This study searches among 10 crystals that contain gallium for one with a Young's modulus of 181 GPa, to within 8 GPa, calculating candidates one by one with r2SCAN in VASP 6.6.1. Previous calculations supply the mean nearest-neighbour distance of all candidates, as shown in the table below.

```
candidate  structure  mean nearest-neighbour distance (Å)
ScGa2N3         P3m1                                 1.97
Ga2SiSe        I-42d                                 2.43
Ga3AlN4           Cm                                 1.92
Ga2InN3         P3m1                                 1.97
GaAlP2          P3m1                                 2.36
Ga2InP3         P3m1                                 2.39
Cs2AlGaS4         C2                                 2.62
Ga3As2P        I-4m2                                 2.41
GaAlN2          P3m1                                 1.91
Ga2InAs3        P3m1                                 2.48
```

Earlier results for crystals that contain gallium show that those with a larger mean nearest-neighbour distance mostly have a lower Young's modulus. This trend guides the choice of the next candidate.

Starting with GaAlN2, we obtain 304 GPa.

The value is above the target. The next candidate therefore has a larger mean nearest-neighbour distance: GaAlP2, at 2.36 Å, gives 134 GPa.

The value is below the target. The next candidate therefore has a smaller mean nearest-neighbour distance: ScGa2N3, at 1.97 Å, gives 176 GPa.

The result falls within the tolerance, so this crystal is the one sought, found after three runs.